Tuning the volume per atom of InCu3O2 (R-3m) by biaxial strain in the (0001) plane

Using PET-OMAD-S in UPET 0.3.1, we search for the biaxial strain in the (0001) plane that gives InCu3O2 (R-3m) a volume per atom of 15.40 Å³, within 0.02 Å³. Only the settings -1.6, -0.8, 0, +0.8 and +1.6 % were available for the calculations.

The first run, at -1.6 %, gives 15.03 Å³. The value so far is too low. Since stretching a crystal usually gives it more volume, the next setting should lie on the side that corrects this, so we try 0 %, which gives 15.29 Å³. Going by a straight line through the last two runs, the target lies at about +0.68 %. So the next run is at +0.8 %, the nearest possible setting, which gives 15.41 Å³. Since the result now agrees with the target within the tolerance, no further runs are needed.